At which biaxial strain in the (001) plane does AlGaInP3 (Imm2) have a density of 3.62 g/cm³, to within 0.01 g/cm³? Calculations with PBE in VASP 6.6.1 are used to answer this. We can run the calculations at -1.5, 0, +1.5 and +3 %, and at no other settings.

The first run, at 0 %, gives 3.73 g/cm³. So far the result is too high. It is known that stretching a crystal usually lowers its density. Following this, the search moves to +3 % and obtains 3.62 g/cm³. That is close enough to 3.62 g/cm³, and the search stops after two runs.